Which of these 14 crystals of space group P4_2/mmc has a density of 1.39 g/cm³, within 0.20 g/cm³? I calculate the density one candidate at a time, with PBE in the unnamed code.

Known mean atomic mass for all candidates:

| candidate | mean atomic mass (u) |
|---|---|
| P2C | 25 |
| Os2W | 188 |
| WGe | 128 |
| Si2Se | 45 |
| Be2Al | 15 |
| AlGaN | 37 |
| Al2O | 23 |
| P | 31 |
| SnTe | 123 |
| Se | 79 |
| MgBeI4 | 90 |
| Al2Si | 27 |
| As | 75 |
| S | 32 |

Among crystals of space group P4_2/mmc, a higher mean atomic mass has mostly gone with a higher density in earlier results. This guides my choice.

WGe comes first. It gives 7.95 g/cm³. The result is above the target, so the next pick has a lower mean atomic mass. That is Si2Se, with 45 u, and it gives 2.23 g/cm³. A straight line through the last two results puts the target at a mean atomic mass of about 33 u. Of those left, S comes nearest, at 32 u. It gives 1.50 g/cm³. That is the crystal sought. I needed three runs to find it.